In this part I wanted to find out at which biaxial strain in the (001) plane the band gap of ZnS (zinc blende) reaches 2.93 eV, within 0.01 eV. To answer this I ran calculations with HSE06@PBE in GPAW. All structures were taken from an earlier relaxation with PBE. Only -2.4, -1.2, 0, +1.2 and +2.4 % could be used as settings in my runs.

For a starting point I chose 0 %. This gave 3.15 eV. The value was above the target, but with only one run I did not know in which direction to change the setting. I therefore tried −2.4 % next and got 3.18 eV. Since the value moved away from the target, I turned around and tried +1.2 %, which gave 3.04 eV. The last step went the right way but not far enough, so I went further on to +2.4 %. This gave 2.93 eV. The result is within the tolerance, which ended the search after four runs.